### Determination of the strain along [110] under uniaxial stress that gives SrCu2O2 (I4_1/amd) the required transverse strain

At which strain along [110] under uniaxial stress does SrCu2O2 (I4_1/amd) attain a transverse strain of -0.5 %, within a tolerance of 0.1 %? Calculations with r2SCAN in the unnamed plane-wave code are used to answer this. The set of admissible settings is restricted to -1.6, -0.8, +0.8 and +1.6 %.

A first calculation is carried out at +0.8 %. It gives -0.2 %.

The present value is too high. As a crystal that is stretched in one direction usually shrinks across it, the appropriate next setting is +1.6 %. The calculation at this setting gives -0.5 %.

The deviation from -0.5 % is within the tolerance. The search is therefore complete after two runs.